**Target maximum atomic spin moment: a search among crystals that contain caesium**

Search over 8 crystals that contain caesium. Target maximum atomic spin moment: 3.79 μB within 0.09 μB. Each candidate is a separate PBE+U calculation in VASP. Known volumes per atom from earlier calculations, listed by candidate:

```
candidate   structure  volume per atom (Å³)
CsHfCoO4         Imm2                 21.48
CsK2Ni2F7      I4/mmm                 15.56
CsK7Fe2O6        C2/m                 22.91
Cs2Mn2O3       P2_1/c                 19.29
CsRb2Fe3F9   P6_3/mmc                 16.27
CsNa3V2F12      P-4m2                 16.03
Cs2FeCu3O4       Ibam                 16.87
CsAlNiF6         Imma                 14.80
```

For crystals that contain caesium, earlier results link volume per atom and maximum atomic spin moment. A larger volume per atom mostly means a larger maximum atomic spin moment. The next candidate is chosen on that basis. First: Cs2FeCu3O4. Result: 4.06 μB. Too high. So the next pick has a smaller volume per atom. CsRb2Fe3F9, with 16.27 Å³, gives 3.77 μB. This is the crystal the search was for. The search ends.